### Band gap of Al2GaAs3 (Imm2) as a function of biaxial strain in the (001) plane

For Al2GaAs3 (Imm2), the biaxial strain in the (001) plane is sought that gives a band gap of 2.00 eV, with a tolerance of 0.02 eV. All runs use HSE06@PBE in GPAW 26.7.0. The structures used here come from an earlier relaxation carried out with PBEsol. Only the settings 0, +1, +2 and +3 % are available for the calculations.

The first run is made at 0 % and gives 2.07 eV. The first run used an end setting of the range and its result was too high, so only settings on one side remain. The next is +2 %, which gives 1.84 eV. On a linear estimate the target lies at about +0.6 %. Of the settings available, +1 % is nearest. It gives 1.96 eV. At this point the search stops without success. The results for the adjacent settings 0 % and +1 % lie on either side of the target of 2.00 eV, but neither is within the tolerance. Setting +1 % is the closer, with 1.96 eV. Drawing a straight line between the two results gives about +0.6 % for the target.